Question: which thickness of a film with (0001) faces gives K2O (P-3) an ionisation energy of 1.660 eV, within 0.003 eV? It is answered by runs with PBE in GPAW 26.7.0. Only the following settings are available: 4.5, 9.1, 13.6 and 18.1 Å.

To begin, 13.6 Å is tried, giving 1.669 eV. One run cannot tell which way lowers the value, so the next is at 9.1 Å. It gives 1.668 eV. Since the last step helped but fell short, 4.5 Å comes next. It gives 1.661 eV. The search therefore ends here, after three runs, with a result close enough to 1.660 eV.